At which strain along [100] under uniaxial stress does the transverse strain of Cu3AuGe4 (P2/m) reach −0.37 %, to within 0.09 %? Calculations with PBEsol in VASP 6.6.1 answer this. The available settings are -3, -1.5, +1.5 and +3 %, and no others.

Starting at +3 %, the value comes out at −0.86 %. −1.5 % is tried next because the value so far is too low and a crystal that is stretched in one direction usually shrinks across it. The result is 0.44 %. Drawing a straight line through the last two results puts the target near +1.3 %. At +1.5 %, the nearest available, the value is −0.43 %. That meets the target of −0.37 % within the tolerance, so no further runs are needed.

For reference, the runs above in the order they were made.

```
strain (%)	transverse strain (%)
3	-0.86
-1.5	0.44
1.5	-0.43
```